The question is what biaxial strain in the (0001) plane brings the density of states near the Fermi level of Ti3Co3Si2Ge (P-62m) to 0.731 states/eV per atom, give or take 0.006 states/eV per atom. It is settled by optB86b-vdW calculations in VASP. Geometries come from an earlier relaxation with PBE. Runs are possible only at -1.6, -0.8, 0, +0.8 and +1.6 %.

First run at +1.6 %: the result is 0.881 states/eV per atom. Since the first run sat at the edge of the available settings and its value was too high, the remaining settings all lie on one side. Of these, 0 % is tried next and gives 0.783 states/eV per atom. Drawing a straight line through the last two results puts the target near -0.85 %. At -0.8 %, the nearest available, the value is 0.746 states/eV per atom. Closer, but not there yet. Going on to -1.6 % gives 0.717 states/eV per atom. The results for -1.6 % and -0.8 % lie on either side of 0.731 states/eV per atom. These are adjacent settings, so there is nothing left to try, and neither is within the tolerance. Of the two, -1.6 % comes closer with 0.717 states/eV per atom. Interpolating linearly gives about -1.21 % for the target.